In this exercise we look for the biaxial strain in its plane at which In2GeTe4 (single layer) has a work function of 5.02 eV, within 0.01 eV. The calculations are done with WC in GPAW. The calculations were done on structures relaxed beforehand with a separate method, r2SCAN. The setting cannot be varied freely here, because results can be obtained at -1.5, -0.75, 0, +0.75 and +1.5 % and at no other values.

At +1.5 %, the starting point, the result is 5.06 eV. The first run sat at the very edge of the available settings, and its value came out too high. That leaves only one direction in which to move, so the next run uses +0.75 %. The result is 5.04 eV.

From a linear estimate through the last two runs, the target should lie near 0.00 %. The closest setting on offer is 0 %, which gives 5.02 eV. The result lies within the tolerance, and the search for 5.02 eV is complete after three runs.